**Strain along [001] under uniaxial stress as a means of setting the density of Ba2TiSnO6 (Pmm2)**

At which strain along [001] under uniaxial stress does the density of Ba2TiSnO6 (Pmm2) come to 6.43 g/cm³, within 0.01 g/cm³? This question is addressed by PBE calculations performed with Quantum ESPRESSO. Runs are available exclusively at -1.6, -0.8, 0, +0.8 and +1.6 %, and no intermediate settings were examined.

Starting at 0 %, we obtain 6.37 g/cm³. The result to date is too low. It is established that stretching a crystal usually lowers its density, so the search continues with -0.8 %, for which a value of 6.40 g/cm³ is obtained.

A linear estimate based on the last two runs places the target near -1.60 %. The closest setting available is -1.6 %, which yields 6.43 g/cm³. The target is reproduced within the tolerance, and the search terminates at this point.